**Finding the strain along [010] under uniaxial stress that gives Sc4Al2GaInN8 (P2/m) a chosen density**

The goal is to find the strain along [010] under uniaxial stress that gives Sc4Al2GaInN8 (P2/m) a density of 5.185 g/cm³, within 0.005 g/cm³. Calculations with PBEsol in the unnamed code are used for this. Results can be computed for -1, 0, +1 and +2 %, but not for any other setting.

A first run is made at 0 %. It gives 5.246 g/cm³. So far the result is too high. Since stretching a crystal usually lowers its density, the next setting should be +2 %. The run with +2 % gives 5.184 g/cm³. This result is within the tolerance of the target. The search ends here. Interpolation between the runs suggests that 5.185 g/cm³ is reached exactly at about +1.97 %.